Which of these 16 crystals that contain strontium has a bulk modulus of 38 GPa, within 5 GPa? The bulk modulus is calculated with PBE in the unnamed code, one candidate at a time. The table below lists the volume per atom of each candidate, taken from earlier calculations.

```
candidate,volume per atom (Å³)
Sr2ZrTiO6 (Amm2),13.6
SrTiO3 (I4/mcm),12.2
BaSrHf2O6 (Fm-3m),14.6
Ba2SrTi3O9 (P-3m1),12.7
SrSn2PbO6 (P4/mmm),13.9
BaSrZr2O6 (Pmm2),14.8
SrCaSn2O6 (P4/mmm),13.6
Sr3LiNbO6 (R-3c),14.4
BaSrPb2O6 (P4/mmm),16.1
Sr2ZrNbO6 (P4/mmm),14.0
SrHf2SnO6 (Pmm2),14.5
SrCaO2 (R-3m),15.8
SrAg4PbO4 (C2),19.1
Sr2SnBiP2 (P4mm),30.0
Sr2ScVO6 (I4/m),12.5
Sr2ZrMnO6 (P4/mmm),12.8
```

For crystals that contain strontium, earlier results point to a simple pattern: the volume per atom and the bulk modulus tend to move in opposite directions. A larger volume per atom mostly means a lower bulk modulus, and the choice follows from that. The search starts with SrHf2SnO6, which gives 126 GPa. That is above the target. Next comes SrAg4PbO4, with a larger volume per atom of 19.1 Å³, and it gives 34 GPa. That is close enough to 38 GPa, which makes this the crystal the search was after.